Our task is to find the pressure at which LiTaO3 (R-3c) has an effective hole mass of 0.676 mₑ, within 0.005 mₑ. Calculations with PBEsol, run in Quantum ESPRESSO 7.5, will answer it. We can carry out runs at 0, 8, 12 and 16 GPa and at no other settings.

Starting at 0 GPa, we find 1.700 mₑ. Starting at an end of the range gave a value that was too high. That leaves a single direction to search in, and the next choice is 8 GPa. It yields 0.705 mₑ. Right direction, not far enough. At 16 GPa, one step further, the result is 0.674 mₑ. This result lies within the tolerance, which completes the search. Interpolation between the runs places exactly 0.676 mₑ at about 15.48 GPa.